Finding a target effective hole mass among crystals that contain mercury

Among 14 crystals that contain mercury, one is sought whose effective hole mass lies within 0.030 mₑ of 0.458 mₑ. Candidates are calculated one after the other, using PBEsol in GPAW. The table lists the minimum direct gap of each candidate, taken from earlier calculations.

\begin{tabular}{lrr}
\hline
candidate & structure & minimum direct gap (eV) \\
\hline
CuAgHgSiS4 & I-4 & 0.40 \\
Zn2HgSe2S & I-4m2 & 0.41 \\
Cs2HgSnTe4 & I-42m & 1.10 \\
Cu6Hg3As4S12 & R3 & 0.38 \\
TiHgB2O6 & R-3 & 2.54 \\
MgZnHgTe3 & Imm2 & 0.72 \\
CaZnHgTe3 & P3m1 & 0.48 \\
Ag2HgI4 & P-42m & 1.02 \\
Al3InHg2Se8 & C2 & 1.26 \\
MgHgS2 & P3m1 & 0.80 \\
Mg2Hg2OF6 & Pmmn & 2.00 \\
Cu2HgSiS4 & I-42m & 0.51 \\
MgHgS2 & R-3m & 2.00 \\
MgHgS2 & P-4m2 & 1.12 \\
\hline
\end{tabular}

Within crystals that contain mercury, the effective hole mass is mostly larger where the minimum direct gap is larger. Earlier results show this trend. It guides which candidate comes next.

The search starts with TiHgB2O6. The result is 0.958 mₑ.

The result is above the target. The next candidate should have a smaller minimum direct gap. Mg2Hg2OF6, at 2.00 eV, gives 3.207 mₑ.

The run for Mg2Hg2OF6 went the wrong way. The minimum direct gap evidently does not settle the outcome by itself. With the result too high, Cu6Hg3As4S12 is chosen for its smaller minimum direct gap of 0.38 eV. It yields 0.221 mₑ.

Linear estimate from the last two results: minimum direct gap of about 0.51 eV. Nearest remaining candidate: Cu2HgSiS4, at 0.51 eV. Result: 0.332 mₑ.

A linear estimate from the last two results gives a minimum direct gap of about 0.66 eV. The closest remaining candidate is MgZnHgTe3, at 0.72 eV. The result is 0.172 mₑ.

MgZnHgTe3 did not behave as the rule of thumb expects. Its result went further from the target. So the minimum direct gap alone does not decide. To bring the value up to the target, we chose a crystal with a larger minimum direct gap, namely Ag2HgI4 at 1.02 eV. The result is 0.459 mₑ.

The crystal meets the target. No further candidates are needed.